### Share of Al replaced by Si as a control on the density of AlRu (CsCl type)

We sought the share of Al replaced by Si at which the density of AlRu (CsCl type) reached 8.644 g/cm³ to within 0.030 g/cm³, using PBEsol calculations in VASP. The available runs covered 0, 33.3, 66.7 and 100 % and no other settings.

Starting at 0 %, we obtained 8.066 g/cm³. Because the first run, at an extreme setting, already gave a value that was too low, the search could only move in one direction. 33.3 % came next and gave 8.337 g/cm³.

Following a straight line through the previous two runs to about 71 %, we ran at the nearest setting, 66.7 %, and obtained 8.572 g/cm³. The last step went the right way but not far enough, so the next run was at 100 %. It gave 8.702 g/cm³. The target of 8.644 g/cm³ fell between the results of two adjacent settings, 66.7 % and 100 %. Neither was within the tolerance, so the search found no setting. The closest result, 8.702 g/cm³, came from 100 %. A linear estimate placed the target near 85 %.